Here we search 13 crystals of space group P4/mmm for a longitudinal speed of sound of 6.522 km/s, allowing 0.100 km/s. The calculations use MACE-MPA-0 in MACE and treat one candidate at a time.

The following table gives the mean nearest-neighbour distance for each candidate, as obtained in earlier calculations.

```
candidate   mean nearest-neighbour distance (Å)
CuAu                                       2.72
YSc2GaN4                                   2.13
BaPbSO2                                    2.49
Sr3Ti2RuO9                                 2.13
ScRuBi2O6                                  2.16
Ba2Zr3PbO9                                 2.29
LaNbC2                                     2.46
BaCaHf2O6                                  2.25
Ce2AlRuO6                                  2.05
SrNb2SnO6                                  2.21
SrZrSeO2                                   2.41
CuPbO2                                     2.16
V13Cu3                                     2.55
```

Among crystals of space group P4/mmm, a larger mean nearest-neighbour distance has mostly gone together with a lower longitudinal speed of sound in earlier results. This helps us decide which candidate to try next.

The first candidate is Sr3Ti2RuO9, and its longitudinal speed of sound comes out as 7.173 km/s. The result is above the target. We therefore choose a candidate with a larger mean nearest-neighbour distance, namely BaCaHf2O6 at 2.25 Å, and obtain 6.184 km/s. The last two results give a linear estimate. The target should lie at a mean nearest-neighbour distance of about 2.21 Å. Among those left, SrNb2SnO6 is closest at 2.21 Å. It yields 6.527 km/s. At 6.527 km/s, SrNb2SnO6 is close enough to 6.522 km/s, and the search is complete after three runs.